The aim of this part of the work was to locate the biaxial strain in the (001) plane for which the density of LiLaW2O8 (I-4) equals 6.817 g/cm³ within a tolerance of 0.010 g/cm³. The calculations were carried out with PET-OMAD-S in UPET. Since runs are possible only at -3, -2, -1 and 0 %, the answer is restricted to these values.

At 0 %, the initial run gives 6.572 g/cm³.

It is known that stretching a crystal usually lowers its density. As the current result was too low, this pointed to -2 % as the next setting, and the run there gave 6.735 g/cm³.

Drawing a straight line through the last two points suggests that the target is reached at roughly -3.0 %. At the nearest available setting, -3 %, the calculation yields 6.818 g/cm³.

This value lies within the tolerance, so the search was complete after three runs.

The runs described above are summarized in the following table in the sequence in which they were made.

```
strain (%)  density (g/cm³)
0                     6.572
-2                    6.735
-3                    6.818
```